### Picking out one of the crystals that contain sulfur with a given band gap

Which of these 9 crystals that contain sulfur has a band gap of 1.3 eV, give or take 0.1 eV? We go through them one by one, computing the band gap with PBE+D3(BJ) in ABINIT 10.8.3. The crystal structures were relaxed beforehand with PBE, and these calculations start from those structures.

Each candidate's mean atomic mass is already available, as listed here:

| candidate | structure | mean atomic mass (u) |
|---|---|---|
| MgZn2S3 | P3m1 | 42 |
| BeSO4 | F-43m | 18 |
| ZnS | P6_3mc | 49 |
| Mg2SeS | P3m1 | 40 |
| Zn2TeS | P3m1 | 73 |
| Zn2SeS | P3m1 | 60 |
| Cd2SeS | P3m1 | 84 |
| HgSO4 | F-43m | 49 |
| Cd4HgS5 | I-4m2 | 81 |

We lean on earlier results for crystals that contain sulfur here, which show that those with a higher mean atomic mass mostly have a smaller band gap.

The first calculation is for Cd4HgS5, and the result is 0.6 eV. The value is too low. The next choice is therefore Zn2TeS, which has a lower mean atomic mass of 73 u, and its result is 0.2 eV. For Zn2TeS the rule of thumb fails, and the result drifts away from the target. So the mean atomic mass isn't everything, and we carry on. Since that is too low, Zn2SeS, with a lower mean atomic mass of 60 u, is next. Result: 1.3 eV. That matches the target of 1.3 eV, so this is the crystal the search was after.